Setting the biaxial strain in the (001) plane to reach a chosen band gap in Sr2ZrHfO6 (P4/mcc)

The task is to set the biaxial strain in the (001) plane so that the band gap of Sr2ZrHfO6 (P4/mcc) is 3.86 eV, give or take 0.01 eV. We use PBE calculations in VASP. The runs are limited to -0.75, 0, +0.75 and +1.5 %.

We begin with a run at 0 %. It gives 3.81 eV. The value is too low. With only one run, we do not know which direction helps. We try -0.75 % next and get 3.86 eV. That is close enough to the target of 3.86 eV. The search stops here.